We want the biaxial strain in the (001) plane at which AlIn5P6 (Pm) has a volume per atom of 25.795 Å³, within 0.070 Å³. To find it, runs are made with PBE in VASP. Only the settings -2, -1, 0, +1 and +2 % are available for calculation.

We begin at 0 %, which gives 25.404 Å³. As things stand the result is too low. We know that stretching a crystal usually gives it more volume, and this points towards +2 %. That setting gives 26.152 Å³. From the last two runs, a linear estimate places the target near +1.0 %. The run at +1 %, the nearest available, yields 25.776 Å³. The value lies inside the tolerance, so the search finishes with three runs.